### Finding the strain along [0001] under uniaxial stress that sets the transverse strain of Sc2AlGaO6 (P-6m2)

We wish to know the strain along [0001] under uniaxial stress at which the transverse strain of Sc2AlGaO6 (P-6m2) comes to 0.272 %, give or take 0.050 %. Calculations with PBEsol, carried out in Quantum ESPRESSO, will settle the question. Only the settings -1.6, -0.8, +0.8 and +1.6 % can be computed. Intermediate values are not available.

Starting at +1.6 %, the result is −0.457 %. Our value is too low at this stage. Since a crystal that is stretched in one direction usually shrinks across it, the next setting to try is +0.8 %, and it gives −0.233 %. From a linear estimate, about −1.00 % should hit the target. The closest available setting is −0.8 %, and its result is 0.249 %. This is within the tolerance, so the search stops here.